The target is a band gap of 1.77 eV for AlGa3O6 (Cm), with a tolerance of 0.08 eV, and the setting to be varied is the share of Ga replaced by In. The calculations are done with PBEsol in the unnamed plane-wave code. It should be kept in mind that the runs are restricted to the settings 0, 33.3, 66.7 and 100 %.

As a starting point, a run at 100 % yields 1.12 eV.
The search began at one of the two extreme settings, and the value obtained there was too low. This leaves only the settings on a single side as options, and 33.3 % was run next. It gave 2.19 eV.
By a linear estimate from the two most recent runs, the target lies at about 59 %. The calculation at the nearest available setting, 66.7 %, gives 1.74 eV.
This is close enough to the target to end the search, which took three runs in total.